The aim is to find the share of Pb replaced by Sn at which the lattice parameter a of CsPbI3 (Pnma) comes to 10.895 Å, within 0.001 Å, using PBE calculations in GPAW. The accessible settings are limited to 0, 25, 50, 75 and 100 %, and no intermediate values can be run.

A first run at 75 % yields 10.883 Å.

The result lies below the target, but one run cannot tell which way to move. At 50 %, the second run gives 10.889 Å.

The last two runs, joined by a straight line, put the target near 25 %. 25 % is the closest available setting and gives 10.895 Å.

The search is complete, since this value is within the tolerance.

In order of execution, the runs discussed so far are summarized below.

```
share replaced (%)	a (Å)
75	10.883
50	10.889
25	10.895
```